## Finding the biaxial strain in the (010) plane at which HfGeO4 (Cmmm) reaches a target mean nearest-neighbour distance

The mean nearest-neighbour distance of HfGeO4 (Cmmm) should come to 1.9240 Å, within 0.0020 Å. Calculations in MACE with MACE-MPA-0 show at which biaxial strain in the (010) plane this happens. Runs are possible only at -2.4, -1.6, -0.8 and 0 %.

A run at 0 % opens the search with 1.9525 Å.

Because stretching a crystal usually moves its atoms apart, a value that is too high calls for a step toward -0.8 %. That run yields 1.9379 Å.

The linear estimate from the last two runs is about -1.56 %. We run at -1.6 %, the closest available setting, and get 1.9236 Å.

The result is close enough to the target of 1.9240 Å. The search stops here.